Which of the 10 crystals of space group P3m1 that contain sulfur has a minimum direct gap within 0.05 eV of 1.26 eV? I calculated the candidates in turn with r2SCAN+D3(BJ), using GPAW.

The table below gives the formation energy of the candidates, taken from earlier calculations.

| candidate | formation energy (eV/atom) |
|---|---|
| Zn2CdS3 | -0.947 |
| WMoSe2S2 | -0.866 |
| Sn2Se3S | -0.476 |
| Ga3InSe3S | -0.687 |
| Mo4TeSe4S3 | -0.792 |
| Al4Se3S | -0.869 |
| ZrHfS4 | -1.894 |
| Hf2Se3S | -1.645 |
| In8Te4Se3S | -0.545 |
| GeSnSe3S | -0.335 |

Among crystals of space group P3m1 that contain sulfur, a higher formation energy has generally gone together with a smaller minimum direct gap in earlier results. The selection here is guided accordingly. Starting with Al4Se3S, the result is 2.73 eV. Since the result is above the target, I chose a crystal with a higher formation energy, namely GeSnSe3S (-0.335 eV/atom), which gave 0.79 eV. A linear estimate from the last two results points to a formation energy near -0.464 eV/atom. The closest remaining candidate is Sn2Se3S, at -0.476 eV/atom, which gives 1.26 eV. At 1.26 eV, Sn2Se3S satisfies the target of 1.26 eV, after three runs in total.